# Share of Ta replaced by Sb as a control on the gap between filled and empty levels of Ta2O5 (Pmmn)

We ask at which share of Ta replaced by Sb the gap between filled and empty levels of Ta2O5 (Pmmn) reaches 3.87 eV, within 0.01 eV, and answer this with HSE06 calculations in the unnamed plane-wave code. It should be kept in mind that the calculations were restricted to 0, 6.25, 12.5 and 25 %.

Starting at 0 %, the result is 3.90 eV. A value that is too high at the very end of the range leaves only one direction open. The search accordingly moves to 6.25 %, where the result is 3.87 eV. The value falls within the tolerance, and the search stops here, having used two runs.